The uniaxial stress of AlGa3SbAs3 (Cm) as a function of strain along [001] under uniaxial stress

At which strain along [001] under uniaxial stress does the uniaxial stress of AlGa3SbAs3 (Cm) come to -1.00 GPa, within 0.20 GPa? We answer this with r2SCAN calculations in VASP 6.6.1. Calculations are available only at -1.6, -0.8, +0.8 and +1.6 %.

We begin at +0.8 %, which gives 0.89 GPa. It is known that more stretching needs more tensile stress. As the result was too high, the search moved to -0.8 % and obtained -0.90 GPa. This value falls within the tolerance, and no further runs are needed.